Among 9 sheets that contain gallium, I search for an electron affinity of 4.12 eV within 0.01 eV, using LDA in SIESTA 5.4.2 for one candidate after another. The crystal structures had been relaxed with PBE before these calculations.

I list below the band gap of each candidate, as known from earlier calculations.

```
candidate,band gap (eV)
Ga3TeSeS,1.6
Ga6Te2Se3S,1.5
GaInS2,1.8
GaS,2.3
Ga3TeSe2,1.5
Ga6Te2SeS3,1.7
Al4Ga2Se3S3,2.0
Al2Ga4Se3S3,2.1
Ga3TeS2,1.6
```

Earlier results for sheets that contain gallium show that those with a larger band gap mostly have a smaller electron affinity. I used this to choose among the candidates.

Al2Ga4Se3S3 comes first, and its electron affinity is 3.88 eV. Too low, so next comes Ga6Te2SeS3 with a smaller band gap of 1.7 eV, giving 4.11 eV. It matches the target of 4.12 eV, so the search ends with this crystal.